## Tuning the minimum direct gap of Sr2ZrO4 (I4/mmm) by biaxial strain in the (001) plane

I searched for the biaxial strain in the (001) plane that gave Sr2ZrO4 (I4/mmm) a minimum direct gap of 4.184 eV within 0.020 eV, calculating each setting with r2SCAN in VASP 6.6.1. The calculations could only be run at -4.5, -3, -1.5 and 0 %.

The starting point was -4.5 %, and the run there gave 4.340 eV. The result from the first run, made at an end setting, was too high. Because no setting existed past that end, the search could only continue in one direction, and -3 % gave 4.177 eV. That was within the tolerance of the target, so the search stopped there. For exactly 4.184 eV, interpolating between the runs gave a setting of about -3.06 %.